# The density of FeCo7 (P-6m2) as a function of biaxial strain in the (0001) plane

Using PBEsol in VASP 6.6.1, we search for the biaxial strain in the (0001) plane that gives FeCo7 (P-6m2) a density of 9.21 g/cm³, within a tolerance of 0.02 g/cm³. Only the settings -0.8, 0, +0.8 and +1.6 % can actually be computed here.

Our first calculation is at 0 %, and it gives 9.32 g/cm³. The current value is too high. From physics, stretching a crystal usually lowers its density, so the search moves on to +0.8 %. The result is 9.22 g/cm³. That is within the tolerance, so the search ends here after two runs.